**Search over share of Te replaced by S for a wanted mean nearest-neighbour distance of Hg4Te3Se (Pmm2)**

The question was at which share of Te replaced by S the mean nearest-neighbour distance of Hg4Te3Se (Pmm2) reaches 2.65 Å, within 0.01 Å. It was answered by calculations with PBEsol in VASP 6.6.1. Only 0, 33.3, 66.7 and 100 % are available as settings for these runs.

The first run, at 0 %, gave 2.75 Å. Since the first run already used an extreme setting and its value came out too high, the search could only continue in one direction. The next run was made at 66.7 %, which gave 2.61 Å. From a straight line through the last two runs, the target is expected at about 48 %. The closest available setting is 33.3 %, and it gave 2.65 Å. The tolerance is met by this value, so the search was concluded.